Among 13 crystals that contain tellurium, a crystal with a mean nearest-neighbour distance of 2.53 Å ± 0.02 Å is sought. Candidates are calculated one by one with MACE-MPA-0 in MACE 0.3.16.

For all candidates the mean atomic mass is available in advance, as listed below.

| candidate | structure | mean atomic mass (u) |
|---|---|---|
| Sc2GeTe2Se2 | Pmm2 | 82 |
| Sn4Pb6Te6SeS3 | C2 | 133 |
| LaCrTeO6 | P-31c | 46 |
| GaIn2TlTe6 | P-6m2 | 127 |
| Hg3PbTe4 | Pm-3m | 165 |
| HgPb2TeSe2 | Immm | 150 |
| Ti2Ge2TeO | P4mm | 64 |
| Cd2TeSe | P4/mmm | 108 |
| GaInCdTe4 | P222 | 115 |
| Mg4TeS3 | P3m1 | 40 |
| YScAsTe | Cm | 84 |
| GeTeSe4 | Cmmm | 86 |
| CdPbTe2 | R-3m | 144 |

The selection uses a trend seen in earlier results for crystals that contain tellurium: a higher mean atomic mass mostly comes with a larger mean nearest-neighbour distance.

The first candidate is CdPbTe2. Its mean nearest-neighbour distance comes out as 3.13 Å.

The value is above the target. The next candidate, Sc2GeTe2Se2, has a lower mean atomic mass (82 u) and gives 2.77 Å.

A straight line through the last two results puts the target at a mean atomic mass of about 41 u. Of the remaining candidates, Mg4TeS3 comes nearest (40 u). It gives 2.52 Å.

This meets the target within the tolerance, and the search among the crystals ends here.